The task is to find the strain along [110] under uniaxial stress at which HfTiPb2O6 (Fm-3m) has a transverse strain of 0.544 %, to within 0.080 %. The calculations use PBEsol in GPAW 26.7.0. Only the settings -2.4, -1.2, +1.2 and +2.4 % are available for runs.

We start at +2.4 % and obtain -0.657 %. It is known that a crystal that is stretched in one direction usually shrinks across it. The value so far is too low, so the next run uses +1.2 %, with a result of -0.360 %. A straight line through the last two points hits the target at about -2.5 %. At -2.4 %, the closest available, we obtain 0.939 %. From the last two runs, a linear estimate gives roughly -1.3 %. The nearest setting is -1.2 %, with a result of 0.508 %. This meets the target of 0.544 % within the tolerance, and the search stops.